For LaAlO3 (cubic perovskite), the question is which pressure yields a density of 6.75 g/cm³, within 0.02 g/cm³. The answer is sought through r2SCAN+D3(BJ) calculations performed with GPAW 26.7.0. The runs were restricted to 0, 3, 6, 9 and 12 GPa, and no other settings can be evaluated.

The run at 0 GPa returns 6.57 g/cm³. At this stage the result is too low. It is known that pressure raises the density. The search therefore moves to 3 GPa, where the value is 6.65 g/cm³. A straight line through the last two runs reaches the target at about 6.7 GPa. The nearest available setting, 6 GPa, gives 6.74 g/cm³. This meets the target within the tolerance. The search concludes after three runs.